We searched for the biaxial strain in the (110) plane that gave NiO (rock salt) a Fermi velocity of 3.123 ×10⁵ m/s, within 0.010 ×10⁵ m/s. The calculations used PBEsol in SIESTA 5.4.2. A prior relaxation with PBE supplied the crystal structures. Runs were possible only at -1.6, -0.8, 0, +0.8 and +1.6 %.

At −0.8 %, the first run gave 3.099 ×10⁵ m/s. This was too low. With one run only, the direction was unknown. A run at +0.8 % gave 2.989 ×10⁵ m/s. The result moved away from the target. A run at −1.6 %, on the other side, gave 3.130 ×10⁵ m/s. This lay within the tolerance of the target, so we stopped.